At what shear strain between [1-100] and [0001] does the mean nearest-neighbour distance of TaW2Mo2C5 (P3m1) come to 2.181 Å, within 0.002 Å? Calculations with MACE-MPA-0 in MACE 0.3.16 provide the answer. I could run the calculations only at the following settings: 0, +1.5, +3 and +4.5 %.

A first run at 0 % resulted in 2.195 Å. Since the first result, taken at the outermost setting, was too high, only one direction was left to explore. The next run used +3 % and returned 2.169 Å. A linear estimate from the last two results puts the target near +1.6 %. I used the closest available setting, +1.5 %, which gave 2.182 Å. This is within the tolerance, so the search ended there after three runs.